We want the strain along [1-100] under uniaxial stress at which La2O3 (P-3m1) has a volume per atom of 16.269 Å³, to within 0.004 Å³. The runs below use r2SCAN0 in VASP 6.6.1. For this question, the choice is limited to -1.5, -0.75, 0, +0.75 and +1.5 %, since those are the only settings at which runs are possible.

Run 1 is at 0 % and yields 16.231 Å³.

The current value is too low, and stretching a crystal usually gives it more volume. This points to +1.5 % as the next setting. The run gives 16.271 Å³.

That meets the target within the tolerance, which ends the search after two runs.